A bulk modulus of 161 GPa, to within 5 GPa, is sought among 11 crystals of four elements. Each candidate in turn is calculated with SevenNet-0+D3(BJ) in SevenNet 0.13.0.

The table below gives the formation energy of each candidate, taken from earlier calculations.

```
candidate          formation energy (eV/atom)
AlGaIn2S6 (P-6m2)                       -0.75
MnZnCd2Te4 (Cm)                         -0.29
Mg4SiSnO8 (F-43m)                       -2.61
KNa4AgSb2 (R-3m)                        -0.40
NbSbN2Cl2 (R3m)                         -0.65
Al2InAs2P (Cm)                          -0.39
LiTa2AuO6 (R3)                          -2.23
AlGaIn2Sb4 (R3m)                        -0.05
Ga4SiSnO10 (Amm2)                       -1.99
MgCd2HgTe4 (Pm)                         -0.41
SbAsTe2S (R3m)                          -0.14
```

Earlier results for crystals of four elements show that those with a higher formation energy mostly have a lower bulk modulus. This trend, which holds for crystals of four elements, guides the choice of candidates.

The search starts with Al2InAs2P, which gives 73 GPa. That falls short, so the next candidate is Ga4SiSnO10, with a lower formation energy of -1.99 eV/atom. The calculation gives 182 GPa. Since the result exceeds the target, AlGaIn2S6 is chosen next for its higher formation energy of -0.75 eV/atom. Its value is 77 GPa. The search ends here without a result. By the rule applied and the data gathered, the formation energy of the wanted crystal ought to lie between -1.99 eV/atom and -0.75 eV/atom. No remaining candidate has a value in this window. The closest approach was 182 GPa, for Ga4SiSnO10.